### Searching crystals of space group P2_13 for a target minimum optical phonon frequency

The aim is to find a crystal among 8 crystals of space group P2_13 whose minimum optical phonon frequency is 154.0 cm⁻¹, accurate to 5.0 cm⁻¹. Candidates are run one at a time with PBE in the unnamed plane-wave code.

The volume per atom of each candidate is already known from earlier calculations and is listed below.

| candidate | volume per atom (Å³) |
|---|---|
| IrSi | 13.539 |
| AlAg | 17.118 |
| AlPt | 14.851 |
| PtSi | 15.236 |
| AlCo | 12.112 |
| FeSi | 11.000 |
| CoSi | 10.872 |
| CoGe | 12.452 |

In earlier work on crystals of space group P2_13, the minimum optical phonon frequency has generally been lower where the volume per atom is larger, so we pick candidates with that in mind.

The search begins with PtSi, giving 50.9 cm⁻¹.

This is below the target, so we move to a crystal with a smaller volume per atom, namely FeSi (11.000 Å³), which gives 207.8 cm⁻¹.

The linear estimate from the last two results is a volume per atom of about 12.452 Å³. The closest remaining candidate is CoGe, at 12.452 Å³, which gives 134.8 cm⁻¹.

From a straight line through the last two results, the volume per atom we want is about 12.070 Å³. The nearest remaining candidate is AlCo (12.112 Å³), giving 138.1 cm⁻¹.

We have stopped the search here. The closest value we found was 138.1 cm⁻¹, for AlCo, whereas the results to date and the guiding rule put the volume per atom of the wanted crystal between 11.000 Å³ and 12.112 Å³. None of the candidates not yet tried lies within that window.